Among 8 crystals of space group I4/mmm that contain silicon, which has a density of 8.749 g/cm³? We accept a deviation of 0.200 g/cm³. The density comes from optB88-vdW calculations in SIESTA, one candidate at a time.

We already have the mean atomic mass for all candidates. The table lists it.

| candidate | mean atomic mass (u) |
|---|---|
| Mg8Si2GeSn | 36.83 |
| NbSi2 | 49.69 |
| NiIr2Si6 | 67.96 |
| VSi2 | 35.70 |
| WSi2 | 80.00 |
| MoSi2 | 50.71 |
| SrSi2 | 47.93 |
| Co2NiSi6 | 38.34 |

Earlier results on crystals of space group I4/mmm that contain silicon show mean atomic mass and density rising together in most cases. So a higher mean atomic mass points to a higher density.

1. Starting with VSi2, we obtain 4.513 g/cm³.
2. Since the value is too low, the next candidate has a higher mean atomic mass. That is WSi2, with 80.00 u. Its result is 9.506 g/cm³.
3. The result exceeds the target, so a lower mean atomic mass is needed. NiIr2Si6 has 67.96 u and gives 7.402 g/cm³.

The search ends without a match. By the results so far and the search rule, the wanted crystal should have a mean atomic mass between 67.96 u and 80.00 u. No untried candidate lies in that range. The closest result was WSi2's, at 9.506 g/cm³.